Goal: find, among 9 crystals of space group C2/m, a crystal whose density is 5.01 g/cm³ give or take 0.50 g/cm³. Method: PBE, code: VASP, one crystal per run.

For every candidate we already know the mean atomic mass. It is listed below.

| candidate | mean atomic mass (u) |
|---|---|
| Al5Cu3Ag2 | 54.13 |
| RbAu3S2 | 123.42 |
| TiMo2SnS8 | 51.25 |
| Au2PdPt12 | 189.42 |
| NbW4 | 165.65 |
| CrPtO2 | 69.77 |
| VCo4Mo | 63.77 |
| In2AuSn2 | 132.81 |
| MgZn2Hg2O5 | 63.62 |

A useful guide for crystals of space group C2/m: in earlier results, a higher mean atomic mass mostly came with a higher density. We choose candidates with this in mind.

Our first calculation is for MgZn2Hg2O5: 8.67 g/cm³.

The result is above the target. We move to a lower mean atomic mass and pick TiMo2SnS8 (51.25 u), which gives 4.08 g/cm³.

Fitting a straight line to the last two results gives an estimated mean atomic mass of 53.76 u. Al5Cu3Ag2, at 54.13 u, is the best match left. It yields 5.78 g/cm³.

No crystal was found in this search. The rule we followed, read together with the values calculated so far, puts the mean atomic mass of the wanted crystal between 51.25 u and 54.13 u. We have no untried candidate in that interval, so the search stops. Of everything computed, Al5Cu3Ag2 came nearest, with 5.78 g/cm³.